The goal is to find the pressure at which the volume per atom of Mo4Se7S (Cm) comes to 18.51 Å³, give or take 0.06 Å³. The tool for this is PBE+D3(BJ), run in VASP. Runs were possible at a fixed set of values, namely 0, 1, 2, 3 and 4 GPa.

A first run at 4 GPa returns 18.27 Å³.

The value stands too low at this point. Because pressure lowers the volume per atom, the right move is clear. The search goes to 2 GPa. There it finds 18.77 Å³.

The last two runs define a straight line. It hits the target at roughly 3.0 GPa. At 3 GPa, the nearest setting, the value is 18.50 Å³.

This meets the target closely enough, and the search ends.